The aim is to find the shear strain between [0001] and [1-100] at which Ga6AsP5 (P3m1) has a minimum direct gap of 0.91 eV, to within 0.01 eV. Calculations were carried out with LDA in SIESTA 5.4.2. All calculations start from structures relaxed with r2SCAN. The available settings are limited to 0, +2.25, +4.5 and +6.75 %.

The value obtained at 0 %, the starting point, is 0.96 eV.

The value from the first run, taken at an end of the range, was too high. Since the search cannot go further in that direction, it proceeds to +4.5 %, where the value is 0.91 eV. This value meets the target within the tolerance, and the search is therefore complete.